The question is at which biaxial strain in the (001) plane the density of states near the Fermi level of BaPd2SbP (P4mm) equals 0.313 states/eV per atom, to within 0.010 states/eV per atom. It is answered by PBE calculations carried out in VASP 6.6.1. Runs are available only at the following settings: -2, -1, 0, +1 and +2 %.

At 0 %, the calculated value is 0.361 states/eV per atom. Result too high. To establish the direction, the next run is at −1 %: 0.423 states/eV per atom. The last two results, joined by a straight line, put the target near +0.8 %. The run is made at +1 %, the closest available setting, and gives 0.314 states/eV per atom. The search is terminated: the tolerance is satisfied after three runs.